Which of 10 crystals of two elements has a minimum direct gap of 1.96 eV, within 0.09 eV? We answer this by calculating candidates one by one with TM in VASP. We begin from the mean nearest-neighbour distance of each candidate, known from earlier calculations and shown in the table below.

| candidate | mean nearest-neighbour distance (Å) |
|---|---|
| ZnS (P6_3mc) | 2.321 |
| GeO2 (P3_121) | 1.762 |
| ZnTe (R3m) | 2.621 |
| Ca3Sb2 (P-3m1) | 3.165 |
| AlAs (P4_2/mnm) | 2.434 |
| MgF2 (rutile) | 1.970 |
| MgTe (R3m) | 2.781 |
| Mg3Sb2 (P-3m1) | 2.866 |
| Au2Se (Pn-3m) | 2.383 |
| ZnS (wurtzite) | 2.326 |

Since earlier results for crystals of two elements show that a larger mean nearest-neighbour distance mostly goes with a smaller minimum direct gap, this trend serves as a guide in the search.

The first candidate is MgF2, and its minimum direct gap comes out as 7.05 eV.

Since the result is too high, we move to Ca3Sb2, whose mean nearest-neighbour distance of 3.165 Å is larger. Its result is 1.06 eV.

A linear estimate from the last two results suggests a mean nearest-neighbour distance near 2.985 Å. The closest remaining candidate is Mg3Sb2, at 2.866 Å, which yields 1.32 eV.

That falls short, so a crystal with a smaller mean nearest-neighbour distance is next. For ZnTe, with a mean nearest-neighbour distance of 2.621 Å, we find 1.64 eV.

Joining the two most recent results by a straight line, the target should lie at a mean nearest-neighbour distance of roughly 2.376 Å. We therefore try Au2Se (2.383 Å) and obtain 1.96 eV.

This is the crystal we wanted, and the search ended after five runs.